We look for the biaxial strain in the (111) plane at which ScS (rock salt) has a maximum zone-centre phonon frequency without LO shift of 298.41 cm⁻¹, within 0.90 cm⁻¹. The runs use r2SCAN in the unnamed plane-wave code. Runs can be carried out at 0, +1, +2 and +3 % and at no other setting.

The search begins at 0 %, where the value is 315.84 cm⁻¹. The first run lies at a limit of the range, and its result is too high. Only one direction is left. The run at +2 % gives 304.29 cm⁻¹.

Fitting a straight line to the last two runs gives roughly +3.0 %. The closest setting is +3 %, where the value is 298.41 cm⁻¹. The tolerance is met, so no further run is needed.